**Finding the biaxial strain in the (0001) plane that gives Si2Ge3Pb (P3m1) the wanted density**

For Si2Ge3Pb (P3m1), the task is to tune the biaxial strain in the (0001) plane until the density is 5.238 g/cm³ to within 0.008 g/cm³. The calculations were done with PBE in GPAW. For reference, the setup only allows runs at 0, +0.75, +1.5 and +2.25 %.

At +0.75 %, the first calculation comes out at 5.185 g/cm³. As the value is too low and stretching a crystal usually lowers its density, the search shifts to 0 %. That run gave 5.241 g/cm³.

Good enough, as it's inside the tolerance, and the search ends there. Interpolated between the runs, the setting for exactly 5.238 g/cm³ is about +0.040 %.